This problem asks for the biaxial strain in the (0001) plane that brings the band gap of HfTiSi2C4 (P3m1) to 0.96 eV, within 0.01 eV. Each run is a PBE calculation in FLEUR MaX-R8.1. Calculations can be carried out only at the following settings: -3, -1.5, 0, +1.5 and +3 %.

The first run, at 0 %, gives 1.02 eV. This exceeds the target. To learn which way to go, a second run is made at -1.5 %, which gives 0.96 eV. This is within the tolerance, and the search ends here.